### What biaxial strain in the (001) plane gives SiGe4Sn (Imm2) the wanted volume per atom

Aim of these runs: find the biaxial strain in the (001) plane at which the volume per atom of SiGe4Sn (Imm2) comes to 24.952 Å³ within 0.040 Å³. Method: GFN1-xTB, program: tblite. Runs are possible at -2, -1, 0, +1 and +2 % only, so I have to work with those points.

At 0 % the first run gives 25.185 Å³.

The value so far is too high. Since stretching a crystal usually gives it more volume, I moved to -1 %, which gives 24.955 Å³. That is inside the tolerance, and I need no further runs.